**Selecting from crystals of space group P4mm by maximum zone-centre phonon frequency without LO shift**

Among 10 crystals of space group P4mm, one with a maximum zone-centre phonon frequency without LO shift of 731 cm⁻¹, within 20 cm⁻¹, is sought. Candidates are calculated one at a time with MACE-MPA-0 in MACE. Earlier calculations supply the mean nearest-neighbour distance for all candidates, which are listed here.

```json
[
  {"candidate": "Fe3PdPt", "mean nearest-neighbour distance (Å)": 2.6208},
  {"candidate": "YSc2GaN4", "mean nearest-neighbour distance (Å)": 2.1508},
  {"candidate": "Cu2AgPt", "mean nearest-neighbour distance (Å)": 2.6094},
  {"candidate": "TiNbVCo9", "mean nearest-neighbour distance (Å)": 2.5063},
  {"candidate": "Al2CuPt", "mean nearest-neighbour distance (Å)": 2.5616},
  {"candidate": "LaYSb2Te2", "mean nearest-neighbour distance (Å)": 3.1739},
  {"candidate": "ScVMnCo", "mean nearest-neighbour distance (Å)": 2.5434},
  {"candidate": "Hf2ZnPt", "mean nearest-neighbour distance (Å)": 2.7979},
  {"candidate": "KScTaAlO6", "mean nearest-neighbour distance (Å)": 2.0487},
  {"candidate": "TiAlNiAg", "mean nearest-neighbour distance (Å)": 2.5973}
]
```

Earlier results for crystals of space group P4mm show that those with a larger mean nearest-neighbour distance mostly have a lower maximum zone-centre phonon frequency without LO shift, and this guides the choice.

The first calculation, for Al2CuPt, gives 311 cm⁻¹.

Since the value is too low, KScTaAlO6 follows, with its smaller mean nearest-neighbour distance of 2.0487 Å. The result is 770 cm⁻¹.

The last two results, joined by a straight line, suggest a mean nearest-neighbour distance of about 2.0923 Å. Among the remaining crystals, YSc2GaN4 at 2.1508 Å is closest. It gives 592 cm⁻¹.

After three runs, the search ends without a match. The results and the search rule point to a mean nearest-neighbour distance between 2.0487 Å and 2.1508 Å, and none of the remaining untried candidates lies in that range. The closest was KScTaAlO6, with 770 cm⁻¹.